This section locates the share of Zn replaced by Ag at which the calculated lattice parameter c of Zn (Cmcm) equals 4.60 Å, within 0.02 Å. All runs use PET-MAD-S 1.6 in UPET 0.3.1. Runs can be carried out only at 25, 50, 75 and 100 %, with no intermediate settings.

A first calculation at 100 % returns 4.79 Å. The first run used a setting at one end of the available range and gave a value above the target, so only settings on one side remain. The next run, at 75 %, gives 4.67 Å.

Linear estimation from the two latest runs gives about 60 %. The nearest available setting is 50 %, which returns 4.59 Å. This lies within the tolerance, and the search ends after three runs.

Below, the runs appear in the order in which they were made.

```
share replaced (%),c (Å)
100,4.79
75,4.67
50,4.59
```